Here's the question. At what thickness of a film with (100) faces does the net spin moment per atom of Ti3Cr2N5 (C2/m) reach 0.310 μB, within 0.008 μB? We answer it with PBEsol calculations in the unnamed plane-wave code. We can't pick any setting we like. We can run at 4.3, 8.5, 12.8 and 17 Å, and only there.

The first run is at 17 Å, and it gives 0.324 μB. Too high at the extreme setting. So we can drop that end and look only the other way. 8.5 Å is next. The result is 0.270 μB. Between 8.5 Å and 17 Å the value crosses the target. So 12.8 Å is next. It comes out at 0.305 μB. That is inside the tolerance. We end the search after three runs.